Using PBE in VASP, runs at several settings of strain along [001] under uniaxial stress are made until the mean nearest-neighbour distance of BaPSe3 (P2_1/c) lies within 0.0005 Å of 2.4429 Å. The setting must be one of -0.8, 0, +0.8 and +1.6 %, as no other runs are possible.

To begin, 0 % is tried, giving 2.4360 Å. The value so far is too low. Since stretching a crystal usually moves its atoms apart, the next setting is +1.6 %, which gives 2.4427 Å. Here the result meets the target of 2.4429 Å within the tolerance, and the search is finished.